To find a maximum zone-centre phonon frequency without LO shift of 225.35 cm⁻¹ within 10.00 cm⁻¹ among 17 crystals that contain indium, candidates are calculated one at a time with PET-MAD-S 1.6 in UPET.

The bulk modulus of each candidate, known from earlier calculations, is listed below.

| candidate | structure | bulk modulus (GPa) |
|---|---|---|
| In5SbAs2P2 | Imm2 | 56 |
| In4Sb3P | Pmm2 | 47 |
| AlGa4InP6 | P3m1 | 77 |
| InAs | wurtzite | 56 |
| Al5In2As7 | I-4m2 | 65 |
| AlInSbAs | Pmm2 | 54 |
| Ga5InP6 | P3m1 | 75 |
| InAgAuSn | P3m1 | 66 |
| Sc4InN5 | C2/m | 189 |
| Al4InAs3P2 | R3m | 69 |
| InCuSe2 | P-4m2 | 59 |
| InSb | wurtzite | 44 |
| GaIn4Sb5 | Cm | 44 |
| NaInF4 | R-3m | 69 |
| Y2Zn8InAg | Pmmm | 79 |
| CsRbInAgCl6 | F-43m | 30 |
| Sr2InCdHg4 | R-3m | 39 |

The choice uses the trend found earlier for crystals that contain indium: a higher bulk modulus mostly comes with a higher maximum zone-centre phonon frequency without LO shift.

1. For the first candidate, Sc4InN5, the maximum zone-centre phonon frequency without LO shift is 598.95 cm⁻¹.
2. A lower bulk modulus should lower the result, so Y2Zn8InAg (79 GPa) is calculated next, giving 218.98 cm⁻¹.

The search therefore ends here, with this crystal as the one sought.